### Target lattice parameter a of CeO2 (fluorite): search over the pressure

The lattice parameter a of CeO2 (fluorite) is to be brought to 5.4382 Å, within 0.0050 Å, by choosing the pressure. Calculations use PET-OMat-S in UPET. Only the settings 0, 2.5, 5 and 10 GPa are available for calculation.

At 0 GPa, the first run yields 5.4632 Å.

The last result was too high. The relevant physical fact is that pressure usually shortens the lattice parameters. Accordingly, 5 GPa was chosen next. This run gave 5.4139 Å.

A linear estimate gives about 2.5 GPa. The nearest setting that can be used is 2.5 GPa. It gives 5.4378 Å.

The deviation from 5.4382 Å is within the tolerance. In total, the search took three runs.